For CdF2 (fluorite), the share of Cd replaced by Sr is changed until the lattice parameter a is 5.59 Å, within 0.02 Å. All runs are done with PET-MAD-S 1.6 in UPET 0.3.1. Only the values 0, 25, 50, 75 and 100 % can be sampled in the calculations.

A first run at 75 % yields 5.69 Å.

The value is too high. With one run, the direction is not yet known. A second run at 25 % gives 5.48 Å.

The last two runs, joined by a straight line, point to about 51 %. At 50 %, the nearest available setting, the result is 5.58 Å.

The result is within the tolerance, so the search stops. In total we made three runs.

Below is the full list of runs, in the order in which they were made.

<table>
<tr><th>share replaced (%)</th><th>a (Å)</th></tr>
<tr><td>75</td><td>5.69</td></tr>
<tr><td>25</td><td>5.48</td></tr>
<tr><td>50</td><td>5.58</td></tr>
</table>